Looking among crystals of the CsCl type for a given density

We want to find, among 10 crystals of the CsCl type, a crystal whose density is 5.85 g/cm³, allowing 0.30 g/cm³. The density is calculated for one candidate after another with r2SCAN in VASP 6.6.1. The mean atomic mass is already known for each candidate, as listed below.

| candidate | mean atomic mass (u) |
|---|---|
| InSb | 118.29 |
| LuBe | 91.99 |
| PbO | 111.60 |
| HfMo | 137.22 |
| HfC | 95.25 |
| SrO | 51.81 |
| PbSe | 143.09 |
| YCu | 76.23 |
| RbCl | 60.46 |
| AlRh | 64.95 |

In earlier results for crystals of the CsCl type, the mean atomic mass and the density mostly rise together: a higher mean atomic mass tends to come with a higher density. This informs which candidate we take.

The first candidate is PbSe, and its density comes out as 8.88 g/cm³. That is too high, so we turn to a crystal with a lower mean atomic mass: PbO, whose mean atomic mass is 111.60 u. It gives 11.51 g/cm³. With PbO, the value went the wrong way despite the rule of thumb. Evidently the mean atomic mass is not the only factor, and the search goes on. We are above the target, so we move to a lower mean atomic mass and take SrO (51.81 u). The result is 5.72 g/cm³. This crystal satisfies the requirement, and we can stop after three runs.